Which of 10 films that contain gallium has a surface energy of 0.85 J/m², within 0.02 J/m²? The surface energy is calculated for one candidate at a time with PBE in VASP. From earlier calculations, the candidates have the following mean nearest-neighbour distances.

| candidate | crystal structure | film | mean nearest-neighbour distance (Å) |
|---|---|---|---|
| AlGaO3(100) | C2/m | 11.8 Å | 1.86 |
| GaInSb2(11-20) | P3m1 | 9.1 Å | 2.72 |
| AlGaInN3(11-20) | P3m1 | 9.9 Å | 1.93 |
| GaIn2As3(11-20) | P3m1 | 6.4 Å | 2.57 |
| AlGaBiSb(11-20) | R3m | 9.0 Å | 2.71 |
| GaP(11-20) | R-3m | 5.8 Å | 2.29 |
| AlGa2P3(100) | Cmc2_1 | 17.5 Å | 2.36 |
| Al3GaSb2P2(11-20) | R3m | 10.4 Å | 2.48 |
| Ga3AsN2(100) | I-4m2 | 3.5 Å | 1.96 |
| Al4GaAs5(11-20) | R3m | 6.1 Å | 2.47 |

Earlier results for films that contain gallium show that those with a larger mean nearest-neighbour distance mostly have a lower surface energy, which guides the choice of candidates.

AlGaBiSb(11-20) is taken first and gives 0.39 J/m².

Since the value is too low, GaP(11-20) follows, with its smaller mean nearest-neighbour distance of 2.29 Å. The result is 0.84 J/m².

This crystal meets the criterion, and the search concludes after two runs.